Identification of a crystal of prescribed Young's modulus among crystals of space group R-3c

The task is to find, among 12 crystals of space group R-3c, one whose Young's modulus equals 45.94 GPa within 5.00 GPa. Each candidate is calculated in turn with SevenNet 0.13.0 at the SevenNet-l3i5 level.

In the following table, the mean nearest-neighbour distance known from earlier calculations is shown for each candidate.

```
candidate  mean nearest-neighbour distance (Å)
Al2O3                                   1.8735
Sr3LiTaO6                               2.1715
Zr3O2                                   2.2764
Sr4ZrO6                                 2.3000
ScInO3                                  2.0773
ScInSe3                                 2.6031
Sr3LiNbO6                               2.1808
NbCuO3                                  1.9872
Co2O3                                   1.9321
CuBiO3                                  1.9444
CuPd2Sn3                                2.6726
CuAu2Sn3                                2.7363
```

In earlier results for crystals of space group R-3c, the mean nearest-neighbour distance and the Young's modulus mostly change in opposite directions: a larger mean nearest-neighbour distance is accompanied by a lower Young's modulus. The choice of candidates follows this trend.

1. The first candidate is ScInO3, and its Young's modulus comes out as 137.85 GPa.
2. Too high a value calls for a larger mean nearest-neighbour distance, and Sr4ZrO6, with 2.3000 Å, is calculated next, yielding 112.78 GPa.
3. The value exceeds the target. Next, ScInSe3 is chosen for its larger mean nearest-neighbour distance (2.6031 Å), and 48.59 GPa is obtained.

This is the crystal that was sought, and the search ends after three runs.